At which biaxial strain in the (0001) plane does the band gap of Bi2S3 (R-3m) come to 1.94 eV, within 0.01 eV? I settle this with PBEsol0 calculations in PySCF. For the structures, I used those obtained earlier by relaxation with r2SCAN+D3(BJ). The set of settings I can compute is fixed to -1.5, -0.75, 0, +0.75 and +1.5 %, and no other setting can be checked.

The first run, at +1.5 %, gives 1.82 eV. The first run, at the extreme end of the available settings, gave a result that was too low, so only the settings on one side of it remain. I continue with +0.75 %, which gives 1.86 eV.

A straight line through the last two runs reaches the target at about -0.75 %. The nearest available setting is -0.75 %, which gives 1.94 eV. That meets the target of 1.94 eV within the tolerance, and the search ends after three runs.